# Tuning the volume per atom of MgCoGeO4 (Imma) by biaxial strain in the (010) plane

The question is at which biaxial strain in the (010) plane the volume per atom of MgCoGeO4 (Imma) equals 10.46 Å³, to within 0.01 Å³. It is answered by rigid-ion Morse calculations carried out in LAMMPS. Runs are available only at the following settings: -0.5, 0, +0.5 and +1 %.

At 0 %, the calculated value is 10.50 Å³. Because stretching a crystal usually gives it more volume, and the value obtained so far is too high, the search moves to −0.5 %. This run gives 10.44 Å³. Since the target of 10.46 Å³ lies between the results for the adjacent settings −0.5 % and 0 %, and neither is within the tolerance, the search stops here. Best result: −0.5 %, with 10.44 Å³. The straight line joining both results crosses the target at roughly −0.33 %.